The aim is to find the strain along [0001] under uniaxial stress at which SiSn2C (P3m1) attains a density of 5.353 g/cm³, to within 0.004 g/cm³. Calculations with PBEsol in VASP provide the answer. Runs are available at -1.2, 0, +1.2 and +2.4 % and at no other settings.

A first run at 0 % returns 5.410 g/cm³.

The current result is too high, and stretching a crystal usually lowers its density. The next run therefore uses +2.4 % and yields 5.352 g/cm³.

This meets the target of 5.353 g/cm³ within the tolerance, so no further runs are needed.